**Finding the pressure at which LiScS2 (R-3m) reaches a target band gap**

The task is to find the pressure at which LiScS2 (R-3m) has a band gap of 1.82 eV, to within 0.02 eV. Calculations with MS2, performed in GPAW, provide the answer. The calculations use structures that had previously been relaxed with PBEsol. Only the settings 0, 2, 4 and 8 GPa can be used in the calculations.

At 0 GPa, the calculation yields 1.90 eV. An initial value above the target, obtained at the limit of the range, left settings on only one side to try. Next was 2 GPa: 1.82 eV. The result falls within the tolerance, and the search stops after two runs.